Finding which of the crystals of two elements reach a wanted Debye temperature

The aim is to find which of 14 crystals of two elements has a Debye temperature of 243.21 K, within 10.00 K. The Debye temperature is calculated for one candidate at a time, with PET-MAD-S 1.6 in UPET 0.3.1.

For all candidates, the mean atomic mass is known in advance. It is listed in the following table.

```
candidate,mean atomic mass (u)
Hf2W (Cmmm),180.27
Zr5Bi4 (P6_3/mcm),143.56
AuPt (WC type),196.03
Al3S4 (Fd-3m),29.88
HfN (rock salt),96.25
InPd7 (Fm-3m),107.47
ZnAg3 (Imm2),97.25
YSi2 (P6/mmm),48.36
NbAl5 (P-3m1),37.97
Si7C (I-42m),26.08
PtPb2 (fluorite),203.16
Ga2Au (antifluorite),112.14
Al5Cu (P-3m1),33.08
Al3Te4 (Fd-3m),84.48
```

For crystals of two elements, earlier results link mean atomic mass and Debye temperature. Those with a higher mean atomic mass mostly have a lower Debye temperature. This relation guides the choice. The first candidate, AuPt, gives 171.16 K. A result that is too low calls for a lower mean atomic mass. The candidate Hf2W has 180.27 u. It yields 182.25 K. A straight line through the last two points indicates a mean atomic mass of about 93.64 u, and HfN, whose mean atomic mass of 96.25 u is the nearest among the rest, returns 450.03 K. A straight line through the last two results puts the target at a mean atomic mass of about 161.14 u. Of the crystals left, Zr5Bi4 comes nearest (143.56 u) and gives 230.46 K. Since the result is too low, Ga2Au is chosen next for its lower mean atomic mass of 112.14 u. It yields 175.15 K. Contrary to expectation, Ga2Au lies further from the target. This shows that the mean atomic mass alone does not decide the outcome. Being below the target, this calls for a candidate with a lower mean atomic mass. ZnAg3, at 97.25 u, gives 236.14 K. The result meets the target of 243.21 K within the tolerance. This crystal is the one sought, and the search ends after six runs.